PBE calculations in the unnamed code, one candidate at a time, seek a density of 5.423 g/cm³ (within 0.100 g/cm³) among 10 crystals that contain vanadium. The candidates, with their known mean atomic mass:

| candidate | mean atomic mass (u) |
|---|---|
| NbVTe4 (P-3m1) | 109 |
| VBr3 (ReO3 type) | 73 |
| VAuSe3 (cubic perovskite) | 97 |
| VSi2 (P4/nmm) | 36 |
| VCuSi3 (P4mm) | 40 |
| VBe3 (P6_3/mmc) | 19 |
| VHg2 (P6_3/mmc) | 151 |
| VSi2 (P6/mmm) | 36 |
| CsV2 (Pn-3m) | 78 |
| VSi2 (I4_1/amd) | 36 |

Earlier results for crystals that contain vanadium show that a higher mean atomic mass mostly goes with a higher density. This guides the choice among the candidates.

For CsV2, the first candidate, the density is 4.144 g/cm³. Too low, hence a higher mean atomic mass. NbVTe4, at 109 u, gives 6.415 g/cm³. A linear estimate from the last two results places the target near a mean atomic mass of 95 u. The closest remaining candidate is VAuSe3, at 97 u, giving 6.282 g/cm³. Search ended without a match after three runs. From the results and the search rule, the wanted crystal should have a mean atomic mass between 78 u and 97 u, but no untried candidate falls in that range. Closest result: VAuSe3, at 6.282 g/cm³.